We want to find the pressure at which Cd4SiSnO8 (P2/m) has a band gap of 0.514 eV, with a tolerance of 0.010 eV. To do this, we run optB88-vdW calculations in SIESTA 5.4.2 at several settings. Only a fixed set of settings is available for the runs, namely 0, 1.5, 3, 4.5 and 6 GPa.

At 0 GPa, the starting point, the calculation yields 0.454 eV.

We started at the edge of the range of settings. That result was too low, which left only the settings on one side as candidates. Of these, 1.5 GPa came next, with a result of 0.508 eV.

The value is within the tolerance, which completes the search after two runs.